### Selecting from crystals of four elements by maximum zone-centre phonon frequency without LO shift

Task: among 11 crystals of four elements, identify one whose maximum zone-centre phonon frequency without LO shift is 523 cm⁻¹ to within 20 cm⁻¹. The maximum zone-centre phonon frequency without LO shift is obtained with MACE-MPA-0 calculations in MACE 0.3.16, one crystal at a time. Earlier calculations give the volume per atom of each candidate, listed below.

| candidate | structure | volume per atom (Å³) |
|---|---|---|
| TaNb3SiC3 | P3m1 | 12.58 |
| ScGe2Sb3Se8 | C222 | 25.98 |
| VIrRuGe | P4mm | 13.85 |
| HfGe2SnO8 | P-4m2 | 10.93 |
| HfCd4SnO8 | P2/m | 13.29 |
| Zr4HfWN6 | Pm | 11.85 |
| ZrNbGe2O8 | P-4m2 | 10.86 |
| Hf2Pt3Rh3B2 | P4mm | 14.96 |
| NaInCu2O4 | Amm2 | 12.12 |
| SiGe2SnO8 | Imm2 | 9.96 |
| HfWGeC | R3m | 14.56 |

Earlier results for crystals of four elements show that those with a larger volume per atom mostly have a lower maximum zone-centre phonon frequency without LO shift. This guides the choice.

1. The first candidate is ZrNbGe2O8. Its maximum zone-centre phonon frequency without LO shift comes out at 680 cm⁻¹.
2. Above target, so the next candidate has a larger volume per atom. This is VIrRuGe, at 13.85 Å³, giving 212 cm⁻¹.
3. A linear estimate from the last two results gives a volume per atom of roughly 11.86 Å³. The closest remaining candidate is Zr4HfWN6, at 11.85 Å³, which gives 511 cm⁻¹.

This is the crystal we were looking for, so the search ends here.